The aim is the biaxial strain in the (001) plane at which Ga2O3 (C2/m) has a mean nearest-neighbour distance of 1.887 Å, to within 0.001 Å. Calculations use MACE-MPA-0+D3(BJ) in MACE. Runs are restricted to -1.2, 0, +1.2 and +2.4 %, and the search is confined to these settings.

Starting at 0 %, the result is 1.876 Å. It is known that stretching a crystal usually moves its atoms apart. Because the current value is too low, the next run used +2.4 % and obtained 1.887 Å. That result is within the tolerance, and the search stops after two runs.